The task is to find, among 11 crystals that contain gallium, a crystal with a maximum zone-centre phonon frequency without LO shift of 211.66 cm⁻¹, within 20.00 cm⁻¹. We calculate the maximum zone-centre phonon frequency without LO shift for one candidate after another, with r2SCAN in VASP 6.6.1. For reference, we list the volume per atom of each candidate. These values come from earlier calculations.

| candidate | structure | volume per atom (Å³) |
|---|---|---|
| Y2Ga3N5 | Immm | 11.752 |
| SrTiGaIr | F-43m | 18.058 |
| YGaN2 | R-3m | 11.977 |
| ScGaPt2 | Heusler | 16.151 |
| Ga3InAs4 | Amm2 | 24.163 |
| Ba2TaGaO6 | Fm-3m | 13.142 |
| SrGaSn | P6_3/mmc | 28.435 |
| Ga2InSbP2 | I-4m2 | 24.774 |
| Ga3As2P | I-4m2 | 21.876 |
| GaAsS4 | I-4 | 24.136 |
| Al3GaSb2As2 | Pm | 26.045 |

To choose among the candidates, we use a trend seen in earlier results for crystals that contain gallium: those with a larger volume per atom mostly show a lower maximum zone-centre phonon frequency without LO shift.

1. We begin with Ba2TaGaO6, which gives 793.95 cm⁻¹.
2. This is too high, so we turn to a crystal with a larger volume per atom: SrGaSn, whose volume per atom is 28.435 Å³. It gives 199.12 cm⁻¹.

The result lies within the tolerance, which makes this the crystal sought. No further candidates need to be checked.